### The biaxial strain in the (001) plane at which AlB2N3 (I-4m2) reaches a given phonon-limited electron mobility at 300 K

At what biaxial strain in the (001) plane does the phonon-limited electron mobility at 300 K of AlB2N3 (I-4m2) come to 484.17 cm²/(V s), within 7.00 cm²/(V s)? This is answered by calculations with PBEsol, carried out in Quantum ESPRESSO. For the mobility, the bands were fitted to HSE06 in VASP, and the electron–phonon couplings come from a GGA in Quantum ESPRESSO. Calculations exist at -1.6, -0.8, 0 and +1.6 %. Settings in between were not run.

At 0 %, the first calculation gives 540.65 cm²/(V s). That is too high, but one result alone does not tell which way to move. So the next run is at +1.6 %, which gives 626.99 cm²/(V s).

The last two runs define a straight line that meets the target at about -1.05 %. The nearest setting available is -0.8 %, where the calculation gives 515.57 cm²/(V s). A straight line through the last two runs reaches the target at about -1.48 %. The nearest available setting is -1.6 %, which gives 482.99 cm²/(V s). That lies close enough to the target of 484.17 cm²/(V s), so no further runs are needed.